Finding the share of Si replaced by Sn that gives Si (diamond) the wanted maximum zone-centre vibration frequency

The task is to find the share of Si replaced by Sn that brings the maximum zone-centre vibration frequency of Si (diamond) to 180 cm⁻¹, within 20 cm⁻¹, using PBE in the unnamed code. Before guessing, remember that the setting can only be 0, 12.5, 62.5, 75 and 100 %, because those are the runs we are able to do.

Starting with 12.5 %, the result is 469 cm⁻¹. Too high, then. With a single point there's no telling which direction helps, so we try 62.5 % and get 315 cm⁻¹. Right direction, but not far enough yet. Next is 100 %, further along, with 174 cm⁻¹. Here the result is inside the tolerance, and the search is done after three runs.